This section determines, by LDA calculations in GPAW, the pressure for which the band gap of PI3 (R-3) is 1.782 eV, within 0.030 eV. The structures used here had been relaxed previously with a separate method, r2SCAN+D3(BJ). Runs are restricted to the settings 0, 2, 4 and 8 GPa.

At 0 GPa, the first run yields 1.928 eV.

At the limit of the range the value obtained was higher than required. The search therefore moves inward to 4 GPa, for which the calculation gives 1.638 eV.

The straight line through the two most recent points crosses the target at about 2.0 GPa. A run at 2 GPa, the nearest available setting, gives 1.798 eV.

This satisfies the tolerance. In total the search comprised three runs.